**Search over thickness of a hydrogen-capped film with (110) faces for a target ionisation energy of SiGe (zinc blende)**

At which thickness of a hydrogen-capped film with (110) faces does the ionisation energy of SiGe (zinc blende) reach 4.75 eV, within 0.01 eV? Calculations with PBEsol in CP2K 2026.2 are used to find it. Only the settings 5.9, 7.9, 9.8 and 11.8 Å are available for runs.

Starting at 9.8 Å gives 4.54 eV. The value is too low, and a single point gives no direction. A second run at 7.9 Å gives 4.61 eV.

Moving further the same way, to 5.9 Å, gives 4.74 eV. That meets the target of 4.75 eV. Search complete.